Finding the biaxial strain in the (001) plane that gives AlSb (zinc blende) a desired band gap

Calculations with HSE06 in VASP are used to determine the biaxial strain in the (001) plane at which AlSb (zinc blende) reaches a band gap of 1.191 eV, allowing a deviation of 0.030 eV. The crystal structures used in these calculations had previously been relaxed with PBEsol. Calculations are available only at 0, +1.5, +3 and +4.5 %, so the answer can be given only in terms of these settings.

The first setting tried is 0 %, which gives 1.862 eV. With the first run at one end of the range producing a value that was too high, only settings lying on one side were left to examine. Of these, +3 % came next, and the result was 1.437 eV. From a straight line through the last two results, the target should be reached at about +4.7 %, and the run at the nearest available setting, +4.5 %, yields 1.176 eV. No further calculation is required, as this result already lies within the tolerance.